# The strain along [1-100] under uniaxial stress at which Li8GeO6 (P6_3cm) reaches the wanted transverse strain

The aim was a transverse strain of -0.114 % for Li8GeO6 (P6_3cm), within 0.020 %, by adjusting the strain along [1-100] under uniaxial stress. All runs were PBEsol calculations in Quantum ESPRESSO. The set-up only allows runs at -1, -0.5, +0.5 and +1 %, so I can't check any intermediate values.

At -1 %, the starting point, the result was 0.238 %. Because a crystal that is stretched in one direction usually shrinks across it, a value that is too high tells you which side of the range to search. I therefore went to +0.5 % and got -0.120 %. That falls within the tolerance, so no further runs were needed.